Looking through crystals that contain selenium for a given minimum direct gap

Let's find which of 11 crystals that contain selenium reaches a minimum direct gap of 0.293 eV, within 0.040 eV. The minimum direct gap of each candidate comes from rev-vdW-DF2 in VASP, one at a time. Each candidate's mean nearest-neighbour distance is already known from earlier calculations, and the table shows them.

```
candidate	structure	mean nearest-neighbour distance (Å)
Sc2TeSe2	R-3m	2.70
ZnSnTeSe	R3m	2.72
As2Te2Se	R-3m	2.83
Ga7InSe7S	P3m1	2.48
Cd6SeS5	P-4m2	2.56
W4TeSe6S	Cm	2.53
PtSnSe2S2	Pm	2.49
W2SeS3	P3m1	2.45
BSe	P-3m1	1.89
Mo2SeS3	P2_1/m	2.43
WMoSe4	Cc	2.54
```

Among crystals that contain selenium, a larger mean nearest-neighbour distance has mostly gone with a smaller minimum direct gap in earlier results, so we can use the mean nearest-neighbour distance as a guide.

1. We start with PtSnSe2S2, and its minimum direct gap comes out at 0.697 eV.
2. Since that's too high, we look for a larger mean nearest-neighbour distance. For Cd6SeS5 the mean nearest-neighbour distance is 2.56 Å, and the result is 0.775 eV.
3. Against what the rule of thumb suggests, Cd6SeS5 takes us further from the target, which shows the mean nearest-neighbour distance isn't the whole story. Since that's too high, we look for a larger mean nearest-neighbour distance. For Sc2TeSe2 the mean nearest-neighbour distance is 2.70 Å, and the result is 1.352 eV.
4. The rule of thumb doesn't hold for Sc2TeSe2: the result got further from the target, so other things matter besides the mean nearest-neighbour distance. We're over the target, so the next candidate should have a larger mean nearest-neighbour distance. As2Te2Se has 2.83 Å, and it comes out at 0.292 eV.

That meets the target of 0.293 eV within the tolerance, so this crystal is the answer. The search took four runs.